Which of the crystals of space group P4/mbm has the wanted formation energy?

PBE calculations in Quantum ESPRESSO, done one candidate at a time, are used to find which of 15 crystals of space group P4/mbm has a formation energy within 0.100 eV/atom of -1.583 eV/atom.

The mean atomic mass of each candidate is already known and is listed below.

```
candidate  mean atomic mass (u)
Sr2TiRuO6                  42.0
K3TiF7                     27.1
Rb3TiF7                    39.8
LiSc2Ga2                   47.3
Sr2RuSnO6                  49.1
CsGeI3                    117.2
Cs3TiF7                    52.7
La2InCu2                  103.9
TaNb2B2                    77.7
LiTaO3                     47.2
Sr2Pb3                    159.4
NbRuPb2O6                  70.4
Cs3NiF5                    61.4
KSrCl3                     46.6
Cs3CuF5                    61.9
```

The choice is guided by earlier results for crystals of space group P4/mbm, in which a higher mean atomic mass mostly goes with a higher formation energy. We start with Cs3NiF5, which gives -2.369 eV/atom. The result lies below the target, so we pick TaNb2B2, whose mean atomic mass of 77.7 u is higher. Its result is -0.670 eV/atom. We next take NbRuPb2O6, whose mean atomic mass of 70.4 u is closest to the linear estimate of 68.9 u from the last two results. It gives -1.563 eV/atom. This matches the target of -1.583 eV/atom within the tolerance, so this crystal is the one we were looking for, found after three runs.